We asked at which biaxial strain in the (111) plane the minimum direct gap of Mg4SiPbO8 (F-43m) reaches 1.539 eV, to within 0.020 eV, and answered this with PBEsol calculations in Quantum ESPRESSO. Runs could be performed only at 0, +1, +2 and +3 %.

A first run at +1 % gives 1.655 eV. The result is too high, but with only one point the direction of change is unknown. A second run at 0 % gives 1.772 eV. Fitting a straight line to the last two points gives an estimate of about +2.0 %. The next run is at the nearest available setting, +2 %, and gives 1.536 eV. This is within the tolerance of the target, and the search ends here.

Each run mentioned in the text appears in the table below, arranged in the order of calculation.

| strain (%) | minimum direct gap (eV) |
|---|---|
| 1 | 1.655 |
| 0 | 1.772 |
| 2 | 1.536 |